**Identifying, among crystals that contain calcium, a crystal of given band gap**

Among 10 crystals that contain calcium, one with a band gap of 2.78 eV to within 0.30 eV is sought. Candidates are calculated one after another, using r2SCAN in the unnamed code.

The table below lists the formation energy of each candidate, taken from earlier calculations.

| candidate | formation energy (eV/atom) |
|---|---|
| Ca2Ti2S5O (Fmm2) | −1.99 |
| Ca2Zr2S3O3 (Fmm2) | −2.76 |
| CaF2 (fluorite) | −4.25 |
| Ca2Ti2S3O3 (Fmm2) | −2.57 |
| Ca2Hf2S3O3 (Fmm2) | −2.78 |
| Ca2Ti2SO5 (Fmm2) | −3.15 |
| CaF2 (rutile) | −4.16 |
| Ca2C (antifluorite) | 0.19 |
| Ca2CuCl2O2 (I4/mmm) | −2.33 |
| CaF2 (Pnnm) | −4.16 |

For crystals that contain calcium, earlier results indicate that the band gap is mostly smaller where the formation energy is higher. This trend is used to select the next candidate.

1. For the first candidate, CaF2 (Pnnm), the band gap comes out as 7.60 eV.
2. The result is too high. The next candidate therefore has a higher formation energy: Ca2Ti2S5O, at −1.99 eV/atom, which gives 0.20 eV.
3. A linear estimate from the last two results puts the target near a formation energy of −2.75 eV/atom. The nearest remaining candidate is Ca2Zr2S3O3 (−2.76 eV/atom), which yields 1.77 eV.
4. The last two results, taken on a straight line, reach the target at a formation energy of approximately −3.26 eV/atom. The candidate closest to this value is Ca2Ti2SO5 (−3.15 eV/atom), for which the result is 2.65 eV.

This meets the target within the tolerance, and the crystal sought is thus identified.